### Biaxial strain in the (001) plane as a control on the density of VMnPN (Cc)

The aim here is to find the biaxial strain in the (001) plane at which VMnPN (Cc) attains a density of 6.04 g/cm³, to within 0.01 g/cm³. The density is computed with LDA in SIESTA. Calculations are available only at the following settings: -1.6, -0.8, 0, +0.8 and +1.6 %.

The first run, at 0 %, gives 5.94 g/cm³. The current value is too low, and the physics offers a clear guide here: stretching a crystal usually lowers its density. Following this, the search turns to −0.8 %, where the value is 5.99 g/cm³. From a linear estimate based on the last two runs, the target should lie near −1.60 %. A run at the nearest available setting, −1.6 %, gives 6.04 g/cm³. The value falls within the tolerance, and the search stops here, having used three runs.